Among 14 crystals of four elements, we look for a band gap of 1.28 eV, within 0.10 eV, by computing one candidate at a time with PBEsol in the unnamed code.

The candidates and their known mean atomic mass are as follows.

| candidate | structure | mean atomic mass (u) |
|---|---|---|
| BH8C2N | P-1 | 5 |
| TaTlP2O8 | P-3m1 | 48 |
| BaTiB2O6 | R-3 | 30 |
| LaTiO2N | P2_1 | 47 |
| BaMgSbF | P4/nmm | 76 |
| LaRuPO | P4/nmm | 72 |
| Na4SrCaSi2 | P-4m2 | 34 |
| BaSrTi2O6 | Amm2 | 42 |
| CuBiSeO | P4/nmm | 92 |
| ZnCu2GeS4 | I-42m | 49 |
| SbS2NF6 | C2/m | 31 |
| Sr2TaNO3 | Immm | 60 |
| La2CuSbS5 | Ima2 | 69 |
| Cs2TlAsI6 | Fm-3m | 131 |

The choice of candidates follows a trend seen in earlier results for crystals of four elements. In these, a higher mean atomic mass usually comes with a smaller band gap.

1. We start with BH8C2N and obtain a band gap of 5.15 eV.
2. A higher mean atomic mass should lower the result, so we calculate CuBiSeO, with 92 u, and find 0.31 eV.
3. A straight line through the last two results puts the target at a mean atomic mass of about 75 u. Of the remaining candidates, BaMgSbF comes closest (76 u) and gives 1.16 eV.
4. From a straight line through the two most recent results, the target corresponds to a mean atomic mass of about 74 u. The closest remaining crystal is LaRuPO (72 u), with a result of 0.00 eV.
5. With LaRuPO, the value moves the wrong way, which shows that factors besides the mean atomic mass matter. We proceed with further candidates. To bring the value up, we move to LaTiO2N, which has a lower mean atomic mass (47 u). Its result is 1.25 eV.

The crystal thus meets the target of 1.28 eV, and no further candidate is needed.